The aim is to find the share of Ru replaced by Cd at which the lattice parameter c of RuO2 (rutile) reaches 3.1126 Å, within 0.0009 Å. Calculations with r2SCAN+rVV10+SOC in the unnamed plane-wave code are used to answer this. Calculations are available only at the settings 0, 6.25, 12.5 and 25 %.

At 0 %, the first calculation yields 3.1047 Å. The result of the first run, made at an end of the range, is too low. Only settings on one side are left, and 12.5 % comes next, giving 3.1152 Å.

Because one of the runs at 0 % and 12.5 % is above the target and the other below it, the search continues at 6.25 %, between them, where the result is 3.1108 Å. No available setting meets the tolerance. The settings 6.25 % and 12.5 % are neighbours, and the target of 3.1126 Å lies between their results, but neither result is close enough. The closer of the two is 6.25 %, with 3.1108 Å. A straight line between the two results reaches the target at about 8.8 %.

For reference, the runs described above are given below in the order in which they were made.

```
share replaced (%)	c (Å)
0	3.1047
12.5	3.1152
6.25	3.1108
```